Among 9 crystals of space group R3m, I looked for one with a maximum zone-centre phonon frequency without LO shift of 383.8 cm⁻¹ to within 20.0 cm⁻¹. The calculations were done with PBEsol in VASP, one candidate at a time.

Here is the mean nearest-neighbour distance of each candidate, as known from earlier calculations:

\begin{tabular}{lr}
\hline
candidate & mean nearest-neighbour distance (Å) \\
\hline
Zn5SeS4 & 2.33 \\
GaSbP6 & 2.32 \\
InBSb2 & 2.43 \\
Al3In2P5 & 2.40 \\
AlGaCO & 1.93 \\
Zn3CdSeS3 & 2.37 \\
CsGeCl3 & 2.69 \\
AgCSN & 1.53 \\
Zn4CdS5 & 2.34 \\
\hline
\end{tabular}

What helps here is that, for crystals of space group R3m, earlier results show a larger mean nearest-neighbour distance mostly going with a lower maximum zone-centre phonon frequency without LO shift. I picked candidates on that basis.

First came Zn3CdSeS3. Its maximum zone-centre phonon frequency without LO shift came out at 307.2 cm⁻¹.

Since the result is below the target, I moved to a smaller mean nearest-neighbour distance and took GaSbP6 (2.32 Å), which gave 387.2 cm⁻¹.

That matches the target of 383.8 cm⁻¹ within the tolerance, so this is the crystal I was looking for. It took two runs to find it.